Target: a surface energy of 3.43 J/m² for Ru (fcc), within 0.01 J/m². Setting: thickness of a film with (001) faces. Method: PBEsol in Quantum ESPRESSO. Calculations are available only at 5.6, 9.4, 13.2 and 16.9 Å.

Run one uses 13.2 Å and gives 3.39 J/m². This falls short of the target. A single run gives no direction. At 5.6 Å, the result is 3.51 J/m². The results at 5.6 Å and 13.2 Å lie on either side of the target. A run at 9.4 Å gives 3.43 J/m². The tolerance is met, and the search ends here.